Using Quantum ESPRESSO with r2SCAN, a series of runs for MgF2 (rutile) was made to locate the biaxial strain in the (001) plane that gives a band gap of 7.854 eV to within 0.010 eV. Structural relaxation had been carried out separately with PBE, prior to the calculations reported here. Runs are restricted to -1.6, -0.8, 0, +0.8 and +1.6 %.

A value of 7.794 eV is obtained in the first run, at 0 %. To see which way to move from a value that is too low, the setting is changed to -1.6 %, where the result is 7.908 eV. A linear estimate from the last two points puts the target near -0.84 %, so the next run is at -0.8 %, the closest available setting. It yields 7.852 eV. Since this is within the tolerance, no further runs are needed, and the search is complete after three runs.